Setting the density of MgSiO3 (C2/c) by means of the share of Mg replaced by Zn

The question here is at which share of Mg replaced by Zn the density of MgSiO3 (C2/c) reaches 3.645 g/cm³, within 0.050 g/cm³. I answered it with rigid-ion Morse calculations in LAMMPS 22 Jul 2025. Only a fixed set of settings could be run, namely 0, 25, 50 and 75 %.

My first calculation was made at 25 % and gave 3.319 g/cm³.

As the result was below the target and its direction of change was not yet known, I tried 0 % next and obtained 3.019 g/cm³.

The last two runs, joined by a straight line, point to about 52 %. I therefore calculated at 50 % and obtained 3.616 g/cm³.

The result meets the target of 3.645 g/cm³ within the tolerance, which ended the search after three runs.